## Matching a wanted electron affinity within a set of films with (11-20) faces

The task is to find, among 12 films with (11-20) faces, a crystal with an electron affinity of 3.720 eV, within 0.040 eV. We calculate the electron affinity for one candidate after another, with LDA in GPAW 26.7.0. We take the crystal structures as relaxed earlier with PBE.

Earlier calculations provide the band gap of every candidate, which we collect here.

| candidate | crystal structure | film | band gap (eV) |
|---|---|---|---|
| AlGaSbP(11-20) | R3m | 8.3 Å | 0.9 |
| AlGaInAs3(11-20) | P3m1 | 6.3 Å | 0.4 |
| NaInF4(11-20) | R-3m | 3.9 Å | 4.6 |
| InBP2(11-20) | – | 7 Å, P at the surface | 0.5 |
| CdHgAsI(11-20) | R3m | 9.2 Å | 1.1 |
| CdHg2S3(11-20) | P3m1 | 4.2 Å | 1.5 |
| Ca2Zn2SeS3(11-20) | P3m1 | 8.3 Å | 2.2 |
| ZnSiN2(11-20) | P3m1 | 4.6 Å | 1.2 |
| GaInP2(11-20) | R3m | 6.1 Å | 0.6 |
| Ga2In2SbAsN2(11-20) | – | 7 Å, Sb at the surface | 0.2 |
| Ga3SbAs2(11-20) | P3m1 | 10.4 Å | 0.6 |
| In2AsP(11-20) | R3m | 4.3 Å | 1.7 |

The choice is guided by what earlier results show for films with (11-20) faces. Within this group, a larger band gap mostly comes with a smaller electron affinity.

For Ga3SbAs2(11-20), the first crystal we calculate, the electron affinity is 4.383 eV. We are above the target, and a crystal with a larger band gap comes next: Ca2Zn2SeS3(11-20), at 2.2 eV. Its result is 3.175 eV. A linear estimate gives a band gap of about 1.5 eV. Among the remaining candidates, CdHg2S3(11-20) comes closest at 1.5 eV. It gives 4.444 eV. The last two results give a linear estimate. The target should lie at a band gap of about 1.9 eV. Among those left, In2AsP(11-20) is closest at 1.7 eV. It yields 3.717 eV. With this, the target of 3.720 eV is met, and the search among the crystals ends.